This search looked for a crystal among 11 crystals of space group Fd-3m that contain oxygen with a density of 7.59 g/cm³, within 0.20 g/cm³. The density was computed one candidate at a time, with PBEsol in GPAW 26.7.0. For all candidates, the mean atomic mass was already available, as shown in the table.

| candidate | mean atomic mass (u) |
|---|---|
| CsAlO2 | 48.0 |
| Cd2Sb2O7 | 52.8 |
| KFeO2 | 31.7 |
| KSbO3 | 41.8 |
| KTe2O6 | 43.4 |
| CsOs2O6 | 67.7 |
| NaTa2O6 | 53.4 |
| KBO2 | 20.5 |
| Zn3O4 | 37.2 |
| Lu2Si2O7 | 47.1 |
| Fe3O4 | 33.1 |

The choice was guided by earlier results for crystals of space group Fd-3m that contain oxygen, in which a higher mean atomic mass was mostly found together with a higher density. The search began with KSbO3. Its density came out as 4.82 g/cm³. The value was too low. The next candidate therefore had a higher mean atomic mass: CsOs2O6, with 67.7 u, which gave 7.83 g/cm³. Because the result was too high, the search turned to a lower mean atomic mass. NaTa2O6, with a mean atomic mass of 53.4 u, gave 5.58 g/cm³. The search was stopped because no untried candidate had a mean atomic mass between 53.4 u and 67.7 u, which was the range where the results and the search rule placed the wanted crystal. The nearest value found was 7.83 g/cm³, for CsOs2O6.